In this example we want to find the pressure at which the lattice parameter a of BaSrTi2O6 (P4/mmm) comes to 3.9641 Å, within 0.0040 Å. We answer this with calculations using PBE in VASP. Only 0, 3, 6 and 12 GPa are available as settings for the runs, and any answer must be chosen from among them.

Our first calculation, at 0 GPa, yields 3.9882 Å. Because the current value is too high, we need to push it the other way. Here a basic physical fact helps: pressure usually shortens the lattice parameters. Following it, we choose 3 GPa and obtain 3.9652 Å. We have found the setting we were looking for: 3 GPa gives 3.9652 Å, which meets the target of 3.9641 Å after two runs.